For ZrHfSi2 (P2_1/m), I searched for the biaxial strain in the (001) plane that gives a volume per atom of 17.38 Å³, within 0.02 Å³. The runs used PBE in GPAW 26.7.0. The runs are limited to -0.5, 0, +0.5 and +1 %.

I started at +0.5 %. That gives 17.58 Å³.

The current value is too high. The relevant fact here is that stretching a crystal usually gives it more volume. Following it, the next setting is -0.5 %. That run gives 17.37 Å³.

This one is within the tolerance. The search is finished.

An interpolation between the runs places exactly 17.38 Å³ near -0.452 %.